## Which of the crystals of the Cu3Au type has the density we are after?

We have 8 crystals of the Cu3Au type and want one whose density is 6.8 g/cm³, give or take 0.2 g/cm³. The density is calculated with VASP at the PBE level, one crystal at a time. Before we start, here is the mean atomic mass of each candidate, which is known in advance.

| candidate | mean atomic mass (u) |
|---|---|
| Sb3As | 110.05 |
| KSb3 | 101.09 |
| NaS3 | 29.79 |
| Os3Mo | 166.66 |
| K3Pd | 55.93 |
| AlAs3 | 62.94 |
| BaO3 | 46.33 |
| Mg3Be | 20.48 |

A helpful pattern from earlier results on crystals of the Cu3Au type is that a higher mean atomic mass usually comes with a higher density. We follow it when choosing.

We start with K3Pd, whose density comes out as 2.3 g/cm³.

Too low. Following the rule of thumb, we move to a higher mean atomic mass and try KSb3 (101.09 u), which gives 5.8 g/cm³.

Using a linear estimate from the last two results, the target should lie at a mean atomic mass of about 113.99 u. The nearest candidate left is Sb3As, at 110.05 u, which gives 7.2 g/cm³.

It is worth pausing to see why we stop here. The guiding rule, together with what we have calculated, tells us that mean atomic mass ought to lie between 101.09 u and 110.05 u. When we check the remaining candidates, none of them does. The best result we obtained was for Sb3As, at 7.2 g/cm³, after three runs in all.